Task: among 11 crystals of space group R3m, find one with a maximum zone-centre phonon frequency without LO shift of 597 cm⁻¹ (tolerance 10 cm⁻¹). Method: MACE-MPA-0+D3(BJ), in MACE 0.3.16, one candidate per run. The table lists the bulk modulus of each candidate as obtained in earlier calculations.

```
candidate    bulk modulus (GPa)
Al3In2As3P2               77.15
Sc2TeSe2                  29.90
CuSiBiS                   64.24
Al4GaSb4P                 64.15
Al4SbAsP2                 86.48
Ga5AsP4                   82.99
ZrGe2SnO6                107.86
YSc3GaN5                 197.71
Al5SbAs2P2                86.70
ZnSnSe2                   29.30
Zn2Ga2CdO6               146.39
```

Earlier results for crystals of space group R3m show that those with a higher bulk modulus mostly have a higher maximum zone-centre phonon frequency without LO shift. This guides the choice among the candidates.

The first candidate is Ga5AsP4. Its maximum zone-centre phonon frequency without LO shift: 372 cm⁻¹.

Too low. Next candidate, higher in bulk modulus: Zn2Ga2CdO6 (146.39 GPa), with 599 cm⁻¹.

The target is 597 cm⁻¹, and this crystal meets it. Total: two runs.